Here we search 15 crystals that contain fluorine for a minimum direct gap of 11.19 eV within 0.30 eV. We run G0W0@PBE calculations in ABINIT, one candidate after the other. Before these calculations, the structures had been relaxed with PBEsol, which is not the method used for the values here. The mean atomic mass of all candidates is known beforehand and is given in the table.

| candidate | mean atomic mass (u) |
|---|---|
| CsSrF3 (cubic perovskite) | 55.50 |
| RbZnF3 (cubic perovskite) | 41.57 |
| YF3 (ReO3 type) | 36.48 |
| HgF2 (fluorite) | 79.53 |
| KZnF3 (cubic perovskite) | 32.29 |
| PbBrF (P4/nmm) | 102.03 |
| MgHF (half-Heusler) | 14.77 |
| RbF (rock salt) | 52.23 |
| KCdF3 (cubic perovskite) | 41.70 |
| SrF2 (fluorite) | 41.87 |
| AgSbF4 (Cmmm) | 50.94 |
| BaNaF3 (cubic perovskite) | 43.46 |
| InF3 (P-3m1) | 42.95 |
| KMgF3 (cubic perovskite) | 24.08 |
| CaF2 (fluorite) | 26.02 |

Earlier results for crystals that contain fluorine suggest a trend: a higher mean atomic mass usually comes with a smaller minimum direct gap. The choice of candidates follows this trend.

The first candidate is RbZnF3, and its minimum direct gap comes out as 8.37 eV. Too low. We therefore choose KMgF3, with a lower mean atomic mass of 24.08 u, and obtain 11.69 eV. Drawing a straight line through the two latest results, we expect the target at a mean atomic mass of about 26.71 u. We take CaF2, at 26.02 u, and obtain 10.99 eV. This crystal is the one we were looking for, since its result lies within the tolerance of the target.